Target: band gap of 1.80 eV, tolerance 0.10 eV. Candidates: 12 films with (110) faces. Method: HSE06. Program: the unnamed code. Calculations are made one candidate at a time.

For each candidate, the mean nearest-neighbour distance from earlier calculations is as follows.

| candidate | crystal structure | film | mean nearest-neighbour distance (Å) |
|---|---|---|---|
| Sr2SnO4(110) | Cmce | 13.0 Å | 2.133 |
| LaTaO4(110) | Cmc2_1 | 3.8 Å | 1.953 |
| Pb7Se2S5(110) | C2/m | 8.2 Å | 2.734 |
| La2SeNF(110) | C2/m | 11.4 Å | 2.455 |
| ZnBeTe2(110) | I-42d | 10.3 Å | 2.462 |
| YTaO4(110) | C2/c | 14.2 Å | 1.952 |
| Ti3Pb2O8(110) | C2/m | 16.0 Å | 1.947 |
| MgSiO3(110) | Cmcm | 7.7 Å | 1.755 |
| GaAlSb2(110) | I-42d | 13.0 Å | 2.651 |
| ZnCN2(110) | I-42d | 9.3 Å | 1.394 |
| CdSiP2(110) | I-42d | 18.0 Å | 2.312 |
| GaAlAs2(110) | I-42d | 18.0 Å | 2.447 |

In earlier results for films with (110) faces, crystals with a larger mean nearest-neighbour distance mostly had a smaller band gap, and this is used to direct the search.

Candidate 1: MgSiO3(110). Calculated band gap: 4.50 eV. Since the value exceeds the target, the search moves to a larger mean nearest-neighbour distance. La2SeNF(110), at 2.455 Å, gives 2.96 eV. To lower the result, Pb7Se2S5(110) is chosen, whose mean nearest-neighbour distance is larger (2.734 Å). Its value is 1.72 eV. The result agrees with the target of 1.80 eV within the tolerance. This crystal is therefore the one sought, found after three runs.